We sought which of 13 crystals that contain germanium has a melting point of 1296.6 K, within 40.0 K, calculating the melting point one candidate at a time with PBEsol in VASP. A machine-learned potential gave a first melting point, which was then corrected to PBEsol.

The following table collects the formation energies of the candidates, which are known from earlier calculations.

```
candidate,formation energy (eV/atom)
CdGeP2 (I-42d),-0.09
Cu2HgGeS4 (I-42m),-0.33
NiGe (Pnma),-0.37
Mg2Ge (antifluorite),-0.29
RhGe (P2_13),-0.55
MoGe (P2_13),-0.18
ZnGeAs2 (I-42d),-0.13
PdGe2 (I4/mcm),-0.23
Ca2Ge (antifluorite),-0.61
RuGe (P2_13),-0.31
ZnGeP2 (I-42d),-0.21
BaGe4 (I4/mmm),-0.30
CdGeAs2 (I-42d),-0.05
```

For crystals that contain germanium, earlier results indicate that the melting point is mostly lower where the formation energy is higher. We use this to guide the choice.

A first calculation for BaGe4 gives 864.0 K. Since the result falls short of the target, we moved to a lower formation energy and calculated RhGe (-0.55 eV/atom), obtaining 1319.3 K. With this result, the search has found the crystal it was looking for, after two runs.